At what pressure does ZrTi3Si2Ge2 (Pm) reach a mean nearest-neighbour distance of 2.516 Å, to within 0.004 Å? Calculations with PBE in VASP 6.6.1 can settle this. You can't pick an arbitrary value here. Runs are possible only at 0, 4, 8, 12 and 16 GPa.

The first run, at 4 GPa, gives 2.537 Å. The value so far is too high. Since pressure usually brings the atoms closer together, the next setting to try is 12 GPa, and that gives 2.497 Å.

A linear estimate from the last two runs says about 8.2 GPa. So the next run is at 8 GPa, the nearest available, giving 2.516 Å. That meets the target within the tolerance, and the search ends here.